Among 10 crystals that contain chlorine, we look for a band gap of 2.031 eV, within 0.200 eV, and run LDA in Elk on one candidate at a time. Before these calculations, we relax the crystal structures with PBE+D3(BJ).

The following table lists the mean atomic mass, known beforehand for every candidate.

```
candidate          mean atomic mass (u)
ZrCl (R-3m)                        63.3
CuCl2 (CdI2 type)                  44.8
BiTeCl (P6_3mc)                   124.0
Zn2BrCl3 (P3m1)                    52.8
CuCl2 (P4/mmm)                     44.8
BeCl2 (CdI2 type)                  26.6
Mg2CdCl6 (P-31m)                   41.5
BeBrCl (Ima2)                      41.5
HfCl (R-3m)                       107.0
SnCl4 (P2/c)                       52.1
```

Earlier work on crystals that contain chlorine shows the band gap mostly falling as the mean atomic mass rises, so candidates with a higher mean atomic mass are expected to have a smaller band gap. Our first calculation, on ZrCl, returns 0.000 eV. Too low. The next candidate, Mg2CdCl6, has a lower mean atomic mass (41.5 u) and yields 3.910 eV. A linear estimate from the last two results suggests a mean atomic mass of about 52.0 u. Among those left, SnCl4 is closest with 52.1 u. Its result is 2.079 eV. It is the crystal the search is after, so no further candidate is checked.